**Adjusting the band gap of RbYS2 (R-3m) by varying the pressure**

Target: a band gap of 3.27 eV for RbYS2 (R-3m), within 0.01 eV, reached by adjusting the pressure. Method: HSE06@PBE, in GPAW 26.7.0. All calculations start from structures that were relaxed earlier with PBEsol. We can perform runs at 0, 0.5, 1 and 2 GPa, but at no other settings.

Run 1 is made at 0 GPa. It gives 3.31 eV. The value obtained at the extreme setting used first is too high. This leaves only the settings on one side to be examined, beginning with 1 GPa, for which the calculation gives 3.26 eV. That is within the tolerance, and no further run is needed. Between the runs, an interpolation places the exact value of 3.27 eV near 0.800 GPa.